**Searching crystals of three elements for the desired band gap**

This section follows a search through 13 crystals of three elements for a band gap of 3.41 eV, with a tolerance of 0.20 eV, where each candidate was calculated in turn with G0W0@PBEsol in VASP. The crystal structures used here had been relaxed beforehand with PBEsol. The mean atomic mass, already known for each candidate, is listed in the following table.

```json
[
  {"candidate": "Ga3AlN4 (P-43m)", "mean atomic mass (u)": 36.5},
  {"candidate": "ZrPtGe (half-Heusler)", "mean atomic mass (u)": 119.6},
  {"candidate": "MgBe2N2 (P-3m1)", "mean atomic mass (u)": 14.1},
  {"candidate": "B3AsP2 (P3m1)", "mean atomic mass (u)": 28.2},
  {"candidate": "ScAlO3 (R3c)", "mean atomic mass (u)": 24.0},
  {"candidate": "HfTi3O8 (P2)", "mean atomic mass (u)": 37.5},
  {"candidate": "ZnBeSe2 (P-4m2)", "mean atomic mass (u)": 58.1},
  {"candidate": "NaPN2 (I-42d)", "mean atomic mass (u)": 20.5},
  {"candidate": "Si3GeO8 (Immm)", "mean atomic mass (u)": 23.7},
  {"candidate": "Al4As3P (Pmm2)", "mean atomic mass (u)": 45.5},
  {"candidate": "SiSnC2 (P-4m2)", "mean atomic mass (u)": 42.7},
  {"candidate": "YAl2N3 (P3m1)", "mean atomic mass (u)": 30.8},
  {"candidate": "Rb2PdCl6 (Fm-3m)", "mean atomic mass (u)": 54.5}
]
```

For crystals of three elements, previous results indicate that the band gap is mostly smaller when the mean atomic mass is higher, and the search made use of this.

1. The first calculation, for ScAlO3, gives a band gap of 7.33 eV.
2. The value is too high, which points to a crystal with a higher mean atomic mass, and Rb2PdCl6, whose mean atomic mass is 54.5 u, yields 3.32 eV.

That matches 3.41 eV within the tolerance, so this crystal is the one being looked for.